We are given 12 crystals of space group P-6m2 and wish to find one whose transverse speed of sound lies within 0.090 km/s of 3.226 km/s. The transverse speed of sound is computed for a single candidate at a time, with MACE-MPA-0 in MACE.

The mean atomic mass of each candidate is already known and is given in the table below.

\begin{tabular}{lr}
\hline
candidate & mean atomic mass (u) \\
\hline
Sc5InN6 & 35.3 \\
CoRu7 & 95.8 \\
In2Ni3Sn & 87.4 \\
ScGaIn2O6 & 44.0 \\
Zr4SeC2S & 62.5 \\
LuZrHf2 & 155.8 \\
WMo2N3 & 69.6 \\
InCo4Bi & 93.3 \\
Li6CS & 10.7 \\
TaAlCo6 & 70.2 \\
MnFe7 & 55.7 \\
Cd4As2Se & 96.9 \\
\hline
\end{tabular}

For crystals of space group P-6m2, earlier results indicate that the transverse speed of sound is mostly lower where the mean atomic mass is higher. We let this steer the search.

1. Take In2Ni3Sn first. Its calculated transverse speed of sound is 2.425 km/s.
2. That is too low, so we turn to a crystal with a lower mean atomic mass: MnFe7, whose mean atomic mass is 55.7 u. It gives 3.202 km/s.

So this is the crystal we were seeking, and no further candidates need be examined.